Finding a target band gap among crystals that contain indium

This section looks for a band gap of 3.8 eV, within 0.1 eV, among 10 crystals that contain indium. We compute the band gap of each candidate separately, with mBJ in VASP 6.6.1. Before these calculations, the structures were relaxed with a different method, PBEsol.

The mean atomic mass of each candidate is already known. The table lists it.

```
candidate   structure  mean atomic mass (u)
InAlN2           P3m1                  42.5
In3SbP2        C222_1                  88.0
YSc2In2N5        Imm2                  47.8
GaInCu2Te4        I-4                 102.8
ScInCu2O4       P-3m1                  43.9
In4SbP3         P-43m                  84.2
LiInO2       I4_1/amd                  38.4
GaInSb2           R3m                 107.0
InAlSb2           R3m                  96.3
InAsO4         P3_121                  42.3
```

Earlier results for crystals that contain indium show that those with a higher mean atomic mass mostly have a smaller band gap. This guides the choice of candidate.

We start with InAlSb2. The calculated band gap is 1.2 eV. This is too low. So a crystal with a lower mean atomic mass is next: InAlN2, with a mean atomic mass of 42.5 u. It gives 1.5 eV. The value falls short of the target. A lower mean atomic mass is called for. LiInO2 has 38.4 u and gives 3.7 eV. This meets the target of 3.8 eV, so the search ends here.